# Search over biaxial strain in the (001) plane for a chosen maximum zone-centre phonon frequency without LO shift of MgO2 (Pa-3)

For MgO2 (Pa-3), the biaxial strain in the (001) plane giving a maximum zone-centre phonon frequency without LO shift of 914.62 cm⁻¹, to within 0.80 cm⁻¹, was sought through a series of calculations with r2SCAN in the unnamed code. The runs were restricted to the following settings: -1.5, -1, -0.5 and 0 %.

The run at -0.5 % came first and gave 912.97 cm⁻¹. The result was too low, and by itself it could not show the direction to take. A run at -1 % followed and gave 916.89 cm⁻¹. No setting met the tolerance. The target of 914.62 cm⁻¹ fell between the results for the neighbouring settings -1 % and -0.5 %, yet both missed it. -0.5 % came closest, at 912.97 cm⁻¹. Linear interpolation between the two placed the target at about -0.71 %.